Goal: find the biaxial strain in the (11-20) plane at which the minimum optical phonon frequency of Ni (hcp) reaches 135.21 cm⁻¹, within 1.00 cm⁻¹. Calculations with CHGNet 0.3.0 in the chgnet package. We can compute at -2.4, -1.6, -0.8 and 0 %, and at no setting in between.

Run 1: 0 %, result 157.02 cm⁻¹. Run one sat at the edge of the available settings and came out too high. With one side left to search, -0.8 % is next. Result: 153.10 cm⁻¹. Continuing past the last setting, -2.4 % gives 134.63 cm⁻¹. Close enough to the target of 135.21 cm⁻¹. Search finished.